To find the share of Y replaced by Lu that gives NaYS2 (R-3m) a density of 3.3 g/cm³ (within 0.1 g/cm³), I ran VASP with PBEsol at several settings. The calculations can only be done at 0, 33.3, 66.7 and 100 %, so those are the values to pick from.

At 66.7 %, the result was 4.5 g/cm³. That was above the target, and one run can't show the direction. A second run at 33.3 % gave 3.9 g/cm³.

That went the right way, but not far enough. Next was 0 %, further on. It gave 3.3 g/cm³. This lies within the tolerance of the target. The search took three runs.

This table sums up the runs above, in order.

```
share replaced (%)  density (g/cm³)
66.7                            4.5
33.3                            3.9
0                               3.3
```